**The density of ZnTe (P6_3mc) as a function of pressure**

For ZnTe (P6_3mc), the density depends on the pressure. We look for the setting that gives 5.837 g/cm³, within 0.020 g/cm³, using CHGNet 0.3.0+D3(BJ) in the chgnet package. Runs can only be made at 0, 1, 2 and 4 GPa.

The first run, at 0 GPa, gives 5.665 g/cm³.

Here the result is too low. Since pressure raises the density, we can tell where to look rather than guess. The next run uses 1 GPa, and it yields 5.774 g/cm³.

A straight line through the last two runs reaches the target at about 1.6 GPa. The nearest available setting is 2 GPa, which gives 5.873 g/cm³.

The settings 1 GPa and 2 GPa are neighbours, and the target of 5.837 g/cm³ lies between their results. Neither result is within the tolerance, though. The closest is 2 GPa, with 5.873 g/cm³. A straight line between the two results reaches the target at about 1.6 GPa.